Which strain along [001] under uniaxial stress gives MnCu7Sb4 (Amm2) the wanted transverse strain

The question for MnCu7Sb4 (Amm2) is which strain along [001] under uniaxial stress gives a transverse strain of −0.762 % within 0.080 %. Runs with PBE in VASP 6.6.1 settle it. The available runs cover -2, -1, +1 and +2 % and no other settings.

A first run at −1 % yields 0.401 %. So far the result is too high. It is known that a crystal that is stretched in one direction usually shrinks across it. This points to +1 % as the next setting, which yields −0.377 %.

Drawing a straight line through the last two points gives about +2.0 %. The nearest setting we can use, +2 %, yields −0.738 %. With −0.738 % at +2 %, the target of −0.762 % is met after three runs.